**Finding the strain along [0001] under uniaxial stress that gives BaSrBrN (R3m) a set band gap**

VASP 6.6.1 calculations with PBEsol guide the search. The target is a band gap of 1.572 eV for BaSrBrN (R3m), within 0.007 eV. We vary the strain along [0001] under uniaxial stress. We restrict the search to the settings we can compute, which are -1.2, 0, +1.2 and +2.4 %.

We begin with 0 %. This gives 1.489 eV.

This is below the target. We do not yet know the direction, so a second run at +1.2 % follows. It yields 1.535 eV.

A straight line through the last two runs reaches the target at about +2.2 %. The nearest available setting is +2.4 %. It gives 1.572 eV.

The result is within the tolerance, so no further run is needed.